The question is at which pressure the mean nearest-neighbour distance of HfTi3Se8 (C2/m) reaches 2.501 Å, within 0.001 Å. Calculations with PBEsol in VASP answer it. Runs are available only at 0, 0.5, 1, 1.5 and 2 GPa.

The first setting is 0 GPa. It gives 2.508 Å. The last result was too high. The next setting was chosen on the side indicated by a known effect. That effect is that pressure usually brings the atoms closer together. With 0.5 GPa, the value is 2.506 Å. The direction was right, and the step was too small. At 1 GPa, further on, the result is 2.503 Å. A straight line through the last two runs reaches the target at about 1.33 GPa. The nearest available setting is 1.5 GPa. It gives 2.501 Å. This value lies close enough to the target of 2.501 Å. The search is complete.